Calculations with PBEsol, run in the unnamed plane-wave code, are used to find the volume per atom that gives Mg2Ge (antifluorite) a pressure of −5.1 GPa within 0.3 GPa. The available settings are limited to 21.482, 21.572, 21.621 and 24.357 Å³, and no runs can be made at other values.

The first run, at 21.621 Å³, gives −0.4 GPa. The value obtained is too high. Physically, a smaller volume means a higher pressure. The search accordingly proceeds to 24.357 Å³, with a result of −5.1 GPa. The target is −5.1 GPa, and this result falls within the tolerance. The search ends after two runs.